**Finding the strain along a shortest lattice vector under uniaxial stress that gives ZrHfSe4 (single layer) a chosen film height**

For ZrHfSe4 (single layer), the question is at which strain along a shortest lattice vector under uniaxial stress the film height reaches 3.114 Å, within 0.004 Å. Calculations with PBEsol in GPAW 26.7.0 answer it one run at a time. Only the following settings can be computed: -3, -1.5, 0, +1.5 and +3 %.

A first calculation at 0 % yields 3.153 Å. The value is above the target, but from one run we cannot yet tell which way the setting should change. A second run at +3 % gives 3.114 Å. The value now falls within the accepted range around the target, so the search is complete after two runs.